Our question: at what thickness of a film with (001) faces does the band gap of BaS (rock salt) reach 2.12 eV, within 0.01 eV? We answer it with PBE+D3(BJ) calculations in GPAW. Our choice is limited to 9.6, 12.9, 16.1 and 19.3 Å. Any other setting is outside what we can compute.

First try: 12.9 Å. This gives 2.06 eV.

The result lies below the target. One run gives no direction, so we test 9.6 Å. That gives 2.12 eV. This is close enough to the target of 2.12 eV. We stop here.